The question is which of 12 crystals of space group Pmn2_1 that contain cobalt reaches a shear modulus of 42.8 GPa, within 3.0 GPa. Candidates are calculated one after another using PET-OMat-S in UPET. Each candidate and its volume per atom, computed earlier:

| candidate | volume per atom (Å³) |
|---|---|
| NdCoB2 | 13.00 |
| InCoAgSb | 20.26 |
| Ga2CoCu | 13.13 |
| CoCuSn2 | 17.20 |
| TiAl2Co | 14.07 |
| MgCoO2 | 12.26 |
| CoIrSi2 | 13.22 |
| ZrCoSi2 | 14.27 |
| VCo2MoSi2 | 12.35 |
| CoAuSi2 | 14.35 |
| CrCo2ReP2 | 11.54 |
| FeCoN | 9.14 |

In crystals of space group Pmn2_1 that contain cobalt, volume per atom is a useful guide, since earlier results mostly pair a larger volume per atom with a lower shear modulus.

1. The search begins with NdCoB2, whose shear modulus is 46.6 GPa.
2. That is too high, so the next candidate should have a larger volume per atom: CoIrSi2, with 13.22 Å³, which gives 85.5 GPa.
3. The result for CoIrSi2 moved away from the target, against the rule of thumb, so the volume per atom is not all that counts. The search goes on. Since the value is too high, CoCuSn2 is tried next for its larger volume per atom of 17.20 Å³. It gives 31.1 GPa.
4. That is below the target, so the next candidate should have a smaller volume per atom: CoAuSi2, whose volume per atom is 14.35 Å³. It gives 28.6 GPa.
5. CoAuSi2 breaks the rule of thumb: its result lies further from the target. The volume per atom does not settle everything, and the search continues. To raise the result, the next crystal has a smaller volume per atom: TiAl2Co, at 14.07 Å³. Its calculation gives 42.6 GPa.

Close enough to 42.8 GPa, so this crystal is the one looked for.